Biaxial strain in the (001) plane as a route to a target volume per atom in Zr2Zn5Pd5 (Cm)

The aim is to find the biaxial strain in the (001) plane at which Zr2Zn5Pd5 (Cm) has a volume per atom of 16.52 Å³, within 0.02 Å³. Each run is a PET-OMat-S calculation in UPET. Only -1.6, -0.8, 0 and +0.8 % are possible as settings for the runs.

At −1.6 %, the first value is 16.16 Å³.

So far the result is too low. It is known that stretching a crystal usually gives it more volume. This points to 0 % as the next setting, which gives 16.41 Å³.

A straight line through the last two points crosses the target at about +0.70 %. Of the available settings, +0.8 % is nearest. It gives 16.53 Å³.

This is within the tolerance, and the search ends after three runs.